Calculations with r2SCAN+D3(BJ) in VASP were run for ZrS2 (CdI2 type) to find the share of Zr replaced by Pt giving a volume per atom of 18.40 Å³, within 0.20 Å³. Runs were limited to 0, 33.3, 66.7 and 100 %, and the answer was sought among these settings only.

Starting at 33.3 %, the calculation returned 21.85 Å³. Because the value was too high and one run could not tell the direction, the next run was placed at 100 %. It gave 18.51 Å³. That result was close enough to 18.40 Å³, so the search stopped after two runs.